At which thickness of a film with (11-20) faces does the band gap of Be2CdHgS4 (P3m1) come to 3.75 eV, within 0.04 eV? I answered this with calculations using PBE0@PBE in GPAW. All calculations used structures that had previously been relaxed with PBEsol. Only 3.7, 5.6, 7.5 and 9.3 Å can be used as settings.

The first run, at 9.3 Å, gives 3.27 eV. The value from the first run, taken at an end of the range, was too low. The settings left to try all lie on the same side of it. Of these, 7.5 Å is next, with a result of 3.51 eV. That moved the result toward the target without reaching it, so the next run was further along, at 5.6 Å. It yields 3.76 eV. This is within the tolerance of the target, so I stopped the search here.